## Determination of the strain along [100] under uniaxial stress at which Co2Ni3Si10 (Immm) attains a prescribed transverse strain

For Co2Ni3Si10 (Immm), the strain along [100] under uniaxial stress is sought at which the transverse strain equals -0.57 % within a tolerance of 0.07 %. The calculations are done with r2SCAN in VASP 6.6.1. Only the settings -3, -1.5, +1.5 and +3 % are available for the runs.

The first run, at +3 %, gives -0.78 %.

It is known that a crystal that is stretched in one direction usually shrinks across it. As the value so far is too low, the next setting lies on the side this indicates, and the run at +1.5 % gives -0.41 %. The search ends without a setting that reaches -0.57 % within the tolerance. Between the neighbouring settings +1.5 % and +3 % the target is crossed, but neither result is close enough. Of the two, +1.5 % comes closest with -0.41 %. Interpolating linearly gives about +2.1 %.